This search determines the biaxial strain in the (100) plane that brings the volume per atom of ZrO2 (Pca2_1) to 12.009 Å³, within 0.030 Å³. Calculations use PBE and are performed in the unnamed code. Runs are available only at the following settings: 0, +1, +2 and +3 %.

At +2 %, the calculated value is 11.909 Å³. As stretching a crystal usually gives it more volume, a value that is too low indicates on which side to continue. The next run uses +3 % and yields 12.065 Å³. Between +2 % and +3 %, two neighbouring settings, the computed value passes through the target of 12.009 Å³. Neither run lies within the tolerance, however. The nearest value, 12.065 Å³, belongs to +3 %. A linear fit through both results reaches the target at about +2.6 %.